The shortest interatomic distance of BAs (zinc blende) as a function of uniaxial strain along z

At what uniaxial strain along z is the shortest interatomic distance of BAs (zinc blende) equal to 2.082 Å, within 0.001 Å? We settle this with r2SCAN calculations in the unnamed plane-wave code. Keep in mind that the runs are limited to 0, +0.5, +1, +1.5, +2, +2.5 and +3 %.

Starting at 0 %, we obtain 2.071 Å. The current value is too low. From physics, stretching a crystal usually moves its atoms apart, so the search moves on to +1.5 %. The result is 2.082 Å. This lands close enough to 2.082 Å, and we stop.